**Target formation energy: candidates from crystals that contain niobium**

This search goes through 14 crystals that contain niobium one at a time, calculating the formation energy with LDA in Quantum ESPRESSO, until one reaches -2.6768 eV/atom within 0.1000 eV/atom.

The mean atomic mass of every candidate is already known and is listed below.

| candidate | structure | mean atomic mass (u) |
|---|---|---|
| TiNbCu4 | F-43m | 65.8 |
| Sr2NbPbO6 | P4/mmm | 57.1 |
| KNbS3 | R3m | 45.6 |
| NbMo3 | Fm-3m | 95.2 |
| NaZrNbPbO6 | F-43m | 51.0 |
| Nb4As3C | P3m1 | 76.1 |
| TaNbSi2 | Pmmm | 82.5 |
| TaNb2VN4 | Pmm2 | 59.2 |
| Hf2Nb3VN6 | P3m1 | 64.2 |
| RbNb2O6 | Fd-3m | 40.8 |
| TaNbN2 | P2/m | 75.5 |
| TaNbV2S8 | C2/m | 52.7 |
| Na4TaNb3O12 | Im-3m | 37.2 |
| TaNb2CN2 | Immm | 67.8 |

As a guide: in earlier results for crystals that contain niobium, a higher mean atomic mass usually came with a higher formation energy.

The calculation for TaNb2CN2, the first candidate, gives -1.1609 eV/atom. That is too high, so a crystal with a lower mean atomic mass is next: RbNb2O6, whose mean atomic mass is 40.8 u. It gives -2.6401 eV/atom. This crystal meets the target of -2.6768 eV/atom, so no further candidates need checking.